Using PBE in GPAW, we calculate the formation energy of 16 crystals of space group P4_2/mnm one at a time until one reaches -1.72 eV/atom, within 0.10 eV/atom. For each candidate, the table below lists the volume per atom obtained in earlier calculations.

```
candidate  volume per atom (Å³)
MgO                       12.76
ZrO2                      12.97
Ga3Co                     15.96
GeO2                       9.77
Ga3Fe                     16.23
Al3Co                     15.40
VO2                       10.06
Zn3Co                     15.60
Al2TeO6                    9.96
MoO2                      11.59
Cr2TeO6                   10.68
MgTa2O6                   11.74
HfO2                      12.89
TiO2                      10.69
In3Co                     21.08
CoGe3                     17.37
```

The choice of candidates is guided by earlier results for crystals of space group P4_2/mnm, in which a larger volume per atom usually came with a higher formation energy. Starting with Zn3Co, we obtain a formation energy of -0.01 eV/atom. This is too high, so a crystal with a smaller volume per atom is chosen next: MoO2, with a volume per atom of 11.59 Å³. It gives -1.75 eV/atom. Since this result falls within the tolerance, this is the crystal that was sought, found after two runs.